**MgAg2C2O6 (R-3): finding the share of Ag replaced by Li that gives the wanted effective electron mass**

The task: find the share of Ag replaced by Li at which MgAg2C2O6 (R-3) has an effective electron mass of 0.852 mₑ, within 0.040 mₑ. We use PBEsol in VASP for each run. The calculations can be done at 0, 25, 50 and 75 %. No other settings are available.

First run: at 25 %, we get 0.716 mₑ.

The result is too low. To see which way to go, we need a second run. At 50 % we get 0.872 mₑ.

This is close enough to the target of 0.852 mₑ, and we stop after two runs.